### Search over strain along [001] under uniaxial stress for a set volume per atom of Si2GeSn (P-4m2)

At what strain along [001] under uniaxial stress does the volume per atom of Si2GeSn (P-4m2) reach 24.35 Å³, within 0.01 Å³? To be settled by MACE-MPA-0 calculations in MACE. Calculations are limited to the settings -3, -2, -1 and 0 %.

Run 1, at 0 %, gives 24.54 Å³.

The result is too high, and stretching a crystal usually gives it more volume. Moved to -2 % accordingly, which gives 24.42 Å³.

Drawing a straight line through the last two points puts the target near -3.2 %. The closest setting on offer is -3 %. Result: 24.35 Å³.

That meets the target of 24.35 Å³ within tolerance. No further runs needed.